This search looks for the share of As replaced by P that brings the Grüneisen parameter of NbAs2 (C2/m) to 1.13 within 0.01. All runs use PBEsol in VASP 6.6.1. Runs are possible at 0, 25, 50, 75 and 100 % only, so the answer has to be one of these settings.

A first run is made at 75 % and gives 1.20. This is too high, and one run does not show which way to go, so a second run is made at 25 %. It gives 1.27.

Moving the wrong way, the value drifted from the target, so the search turns to 100 %, which gives 1.14. That result lies close enough to 1.13, so no further run is needed.